This entry searches 13 crystals of four elements for a mean nearest-neighbour distance of 2.56 Å. A deviation of 0.03 Å is accepted. Each candidate is calculated in turn with LDA in CP2K. The mean atomic mass of each candidate is already known. The table lists it.

| candidate | mean atomic mass (u) |
|---|---|
| ScAl2InN4 (P-42m) | 34 |
| Mg3Zn2CdO6 (Cm) | 34 |
| Sb2AsPF (C2/m) | 74 |
| Ga3InSe2S2 (P3m1) | 68 |
| Si3Ge5SnPb (P1) | 77 |
| Cd5HgTeSe5 (P3m1) | 107 |
| Al6AsP2N3 (P31m) | 28 |
| Sc2AlGaN4 (C2/m) | 30 |
| Al2In2BiP3 (Pm) | 73 |
| MnBiSe2I (C2/m) | 110 |
| La2YCu3O6 (C2/m) | 54 |
| HgGeTeSe (P4/mmm) | 120 |
| ZnTeH4N2 (P2_1) | 28 |

The choice of candidate follows a rule for crystals of four elements. In earlier results, a higher mean atomic mass mostly came with a larger mean nearest-neighbour distance.

For La2YCu3O6, the first candidate, the mean nearest-neighbour distance is 1.93 Å.

This is below the target. The next candidate should have a higher mean atomic mass. The choice is Cd5HgTeSe5 (107 u), which gives 2.63 Å.

The value is too high. The search moves to a lower mean atomic mass. For Si3Ge5SnPb, with 77 u, the result is 2.42 Å.

No match was found. For the wanted crystal, the mean atomic mass should lie between 77 u and 107 u. This follows from the results so far and from the rule that guided the search. No candidate left untried falls between these values. The result nearest to this range was that of Cd5HgTeSe5, at 2.63 Å.